**Screening gallium-doped crystals that contain oxygen for a target change in volume per atom**

The question is which of 12 gallium-doped crystals that contain oxygen has a change in volume per atom of 3.9 %, within 0.2 %. The change in volume per atom is calculated with MACE-MPA-0 in MACE, one candidate at a time. Earlier calculations give the following distances to the site's neighbours for the candidates:

```
candidate	crystal structure	defect	mean distance to neighbours (Å)
AlCuO2	P6_3/mmc	Ga-doped, cell of 32 atoms	1.996
TiSiO4	P321	Ga-doped, cell of 36 atoms	1.834
MgCdO2	P3m1	Ga-doped, cell of 36 atoms	1.923
La2Zr2O7	Fd-3m	Ga-doped, cell of 44 atoms	2.060
TiZn2O4	P4_122	Ga-doped, cell of 28 atoms	1.911
ScIn3O6	R3	Ga-doped, cell of 30 atoms	2.076
GeO2	P4_2/mnm	Ga-doped, cell of 24 atoms	1.969
ZnSiO3	R32	Ga-doped, cell of 40 atoms	2.005
SiO2	P4_12_12	Ga-doped, cell of 24 atoms	1.831
Zn2GeSnO6	R3	Ga-doped, cell of 40 atoms	2.011
Al2O3	R3m	Ga-doped, cell of 35 atoms	1.901
CdSnO3	R32	Ga-doped, cell of 30 atoms	2.113
```

Earlier results for gallium-doped crystals that contain oxygen show that those with a larger distance to the site's neighbours mostly have a smaller change in volume per atom. That is a useful guide when choosing the next candidate. For Ga-doped GeO2, the first one tried, the change in volume per atom is 0.4 %. That is too low, so the next candidate should have a smaller distance to the site's neighbours: Ga-doped SiO2, with 1.831 Å. It gives 3.9 %. So this crystal is the one, found after two runs.